For Cs2LiLaCl6 (Fm-3m), the volume per atom is to be brought to 31.846 Å³, within 0.090 Å³, by choice of share of Cs replaced by K. Each run is a calculation with PBE in VASP. The set of settings for which results can be obtained is limited to 0, 25, 50, 75 and 100 %.

First run: 75 %, result 30.557 Å³. Too low. To find the direction, a second run follows at 25 %, with the result 31.423 Å³. The linear estimate from the last two runs is about 1 %. The next run is at the nearest setting, 0 %, and gives 31.850 Å³. The tolerance is met, so no further run is needed.